This section determines the strain along [0001] under uniaxial stress at which Ga2In2AsP3 (R3m) has a volume per atom of 23.52 Å³, to within 0.04 Å³, using PBEsol calculations in VASP. Only a fixed set of settings could be run, namely -3, -1.5, 0, +1.5 and +3 %.

At 0 %, the first calculation yielded 23.35 Å³. It is known that stretching a crystal usually gives it more volume. Because the current value was too low, this pointed to +3 % as the next setting, and the run there gave 23.75 Å³.

From a straight line through the previous two runs, I estimated about +1.3 %. The nearest setting available was +1.5 %, where the value came out as 23.54 Å³. This is within the tolerance, so the search ended there after three runs.

The table below collects each of these runs in chronological order.

| strain (%) | volume per atom (Å³) |
|---|---|
| 0 | 23.35 |
| 3 | 23.75 |
| 1.5 | 23.54 |